HfRhGe (P-62m): finding the strain along [0001] under uniaxial stress that gives a chosen uniaxial stress

Which strain along [0001] under uniaxial stress brings the uniaxial stress of HfRhGe (P-62m) to -1.4 GPa, within 0.3 GPa? Calculations with r2SCAN, carried out in VASP 6.6.1, settle this. The settings open to calculation are -2, -1, +1 and +2 %.

The search starts at -2 %, where the value is -2.6 GPa. At this stage the value is too low. Because more stretching needs more tensile stress, the search moves to +1 %. The result is 1.5 GPa. A straight line through the last two runs reaches the target at about -1.1 %. The nearest available setting is -1 %, and it gives -1.3 GPa. With this result the target is met within the tolerance. In total the search took three runs.